I tried to identify which of 8 crystals of 5 elements has a minimum direct gap matching 0.8 eV within 0.1 eV. For this I ran GLLB-SC calculations in GPAW, one candidate at a time. The atomic positions and cell shapes come from a relaxation that I had done before with r2SCAN. I started from the known mean atomic mass of the candidates, listed below.

```
candidate,structure,mean atomic mass (u)
CsSnIBrCl,P4/mmm,98.77
ZrSi3GeSnN8,R3m,34.21
SiGeSn2Se4S4,C2,65.19
CsPbHCO3,P-6m2,57.30
Mg2ZnHgTe3S,Pmm2,91.18
ZnCu2SnSeS3,P1,60.79
Na4Ag4Te2SeS,I4mm,74.14
ZrGeSn2Se4S4,C2,70.45
```

For crystals of 5 elements, earlier results suggest that the minimum direct gap is mostly smaller when the mean atomic mass is higher. I used this rule to pick candidates. For ZrSi3GeSnN8, the first candidate, I got a minimum direct gap of 2.2 eV. The value was too high. I therefore picked ZnCu2SnSeS3, with a higher mean atomic mass of 60.79 u, and got 1.0 eV. Using the last two results for a linear estimate, I expected the target at a mean atomic mass of about 65.22 u. Among the remaining crystals, SiGeSn2Se4S4 with 65.19 u was the nearest, and its result was 3.3 eV. The result for SiGeSn2Se4S4 moved away from the target, against the rule of thumb, so the mean atomic mass is clearly not all that matters. I continued the search anyway. Because the result was too high, I looked for a higher mean atomic mass and chose CsSnIBrCl at 98.77 u. I got 0.7 eV. So the answer is CsSnIBrCl, with 0.7 eV. This took four runs.